This section describes a search among 13 crystals of space group P4/mmm for a magnetocrystalline anisotropy energy of 0.116 meV/atom, with a tolerance of 0.005 meV/atom. Calculations are performed with PBEsol in GPAW 26.7.0, one candidate at a time.

Earlier calculations provide the orbital moment of the most magnetic element for each candidate. These values are collected below.

| candidate | orbital moment of the most magnetic element (μB) |
|---|---|
| CoNi | 0.0954 |
| TaNbFe6 | 0.0532 |
| Mn2AlCo4Ge | 0.0262 |
| GaCo4Ni3 | 0.0968 |
| FeNi2Pd | 0.0736 |
| MnFe2Co | 0.0604 |
| Mn6AlGa | 0.0099 |
| Co2NiPt | 0.1016 |
| Sc2CoPb | 0.0394 |
| Mn2Al3Co | 0.0426 |
| GaFe3Co4 | 0.0676 |
| Sc2InCo | 0.0397 |
| Sc2CoSn | 0.0403 |

Candidates are selected using a trend found in earlier results for crystals of space group P4/mmm: those with a higher orbital moment of the most magnetic element mostly have a higher magnetocrystalline anisotropy energy.

1. For TaNbFe6, the first candidate, the calculated magnetocrystalline anisotropy energy is −0.015 meV/atom.
2. This result is below the target, so a crystal with a higher orbital moment of the most magnetic element is taken next: CoNi, whose orbital moment of the most magnetic element is 0.0954 μB. It gives 0.077 meV/atom.
3. A higher orbital moment of the most magnetic element is sought in the next candidate because the last result lies below the target. This leads to Co2NiPt, with 0.1016 μB, which gives 0.319 meV/atom.
4. A linear estimate from the last two results places the target near an orbital moment of the most magnetic element of 0.0964 μB. The closest remaining candidate is GaCo4Ni3, at 0.0968 μB, which yields 0.118 meV/atom.

This is within the tolerance around the target of 0.116 meV/atom, so this crystal is the one sought. The search is ended after four runs.